For AlGaN2O8 (C2), the biaxial strain in the (001) plane yielding a volume per atom of 11.074 Å³ to within 0.020 Å³ is sought. PBE calculations with CP2K are used for this purpose. The accessible settings were limited to -1.6, -0.8, 0, +0.8 and +1.6 %, and no intermediate values were considered.

An initial run at -1.6 % yields 10.863 Å³. The value obtained so far was too low. Since stretching a crystal usually gives it more volume, the search was moved to -0.8 %, where 10.971 Å³ was obtained. From a straight line through the two most recent results, the target is expected at about -0.04 %. At 0 %, the nearest available setting, 11.080 Å³ is obtained. This result is within the tolerance, so the search was concluded.

The following table gives all runs described above, in the sequence in which they were carried out.

```
strain (%)  volume per atom (Å³)
-1.6                      10.863
-0.8                      10.971
0                         11.080
```